Target: a bulk modulus of 224.01 GPa, within 8.00 GPa, for one of 10 crystals of three elements. Calculations are done one at a time with PET-OMat-S in UPET 0.3.1. Earlier calculations give the mean nearest-neighbour distance of each candidate:

\begin{tabular}{lr}
\hline
candidate & mean nearest-neighbour distance (Å) \\
\hline
MnFeNi2 (Pmmm) & 2.5092 \\
Zr3NbC4 (Pm-3m) & 2.3261 \\
Na6SeC (R-3m) & 2.6806 \\
FeCo2S4 (C2/m) & 2.2356 \\
TaNb5C6 (R32) & 2.1443 \\
WMoN2 (Pnnm) & 2.1864 \\
Ti2AlSb (Pmmm) & 2.8313 \\
CrCuTe2 (P-3m1) & 2.7839 \\
Ti4CN3 (P4/mmm) & 2.1156 \\
LuSc3N (Pm-3m) & 2.5090 \\
\hline
\end{tabular}

Among crystals of three elements, a larger mean nearest-neighbour distance mostly goes with a lower bulk modulus, according to earlier results. The choice follows this.

Beginning with CrCuTe2 gives 65.41 GPa. To bring the value up, Zr3NbC4 is chosen (mean nearest-neighbour distance 2.3261 Å, smaller). Result: 231.48 GPa. Close enough to 224.01 GPa, so this crystal is the answer. Stopped after two runs.